For BaSr (Cmmm), the thickness of a film with (010) faces is sought at which the mean nearest-neighbour distance amounts to 4.093 Å, with a tolerance of 0.004 Å. Calculations with PBEsol in Quantum ESPRESSO 7.5 serve to find it. The settings open to calculation are restricted to 6.7, 10.1, 13.4 and 16.8 Å.

At 10.1 Å, the first run yields 4.075 Å.

The result lies below the target, and one run does not indicate the direction of change. A second run is therefore made at 6.7 Å, giving 4.004 Å.

Since the last step led away from the target, the direction is reversed and the run is made at 16.8 Å. The result is 4.092 Å.

With this result the target of 4.093 Å is reached within the tolerance, and the search is ended.